The question is at which strain along [001] under uniaxial stress the mean nearest-neighbour distance of BeS (zinc blende) reaches 2.1059 Å, within 0.0004 Å. I answered it with PBE calculations in VASP. Calculations can only be done at -3, -2, -1 and 0 %.

At 0 %, the first calculation gives 2.1118 Å.

So far the value is too high. The next setting follows from the fact that stretching a crystal usually moves its atoms apart, which points to -1 %. Its result is 2.1088 Å.

Linearly, the last two runs point to about -2.0 %. The nearest setting is -2 %, and the calculation there gives 2.1061 Å.

That meets the target within the tolerance, and the search ends there.